Search across 12 crystals of space group Cmm2. Target formation energy: -0.36 eV/atom ± 0.04 eV/atom. Each candidate is run with PBEsol in GPAW.

Available beforehand: mean atomic mass for every candidate.

\begin{tabular}{lr}
\hline
candidate & mean atomic mass (u) \\
\hline
Al2In2Sb3As & 90.48 \\
LaGa4In2 & 92.49 \\
Mg5Cd3S8 & 44.70 \\
ZnCd3Te2S2 & 90.24 \\
V2MoO8 & 29.62 \\
Mg3HgSe2S2 & 61.95 \\
Mg3CdSe2S2 & 50.92 \\
Si4GeSn3 & 67.64 \\
Li3TaTe2Se2 & 76.86 \\
Ba2TeS5 & 70.32 \\
Al5Ni3Cu4 & 47.10 \\
Mg3ZnSe2S2 & 45.04 \\
\hline
\end{tabular}

For crystals of space group Cmm2, a higher mean atomic mass has mostly gone with a higher formation energy in earlier results. That trend steers the selection.

Mg3HgSe2S2 is run first and gives -1.04 eV/atom. This lies below the target. A crystal with a higher mean atomic mass is tried next: ZnCd3Te2S2, at 90.24 u. The result is -0.49 eV/atom. The result is below target, so LaGa4In2, with a higher mean atomic mass of 92.49 u, is next. It gives -0.34 eV/atom. This crystal meets the target within tolerance. The search stops here.